**Finding the pressure that gives AlFeO3 (R32) a chosen mean nearest-neighbour distance**

For AlFeO3 (R32), we look for the pressure that gives a mean nearest-neighbour distance of 1.890 Å (within 0.001 Å). Calculations with r2SCAN in the unnamed code will tell us. Our choice is limited to 0, 2, 4 and 6 GPa. Any other setting is outside what we can compute.

We start at 0 GPa. The result is 1.895 Å.
We are too high at the moment. Recall that pressure usually brings the atoms closer together. This points us to 2 GPa, which gives 1.890 Å.
This is within the tolerance, and the search ends. In total we made two runs.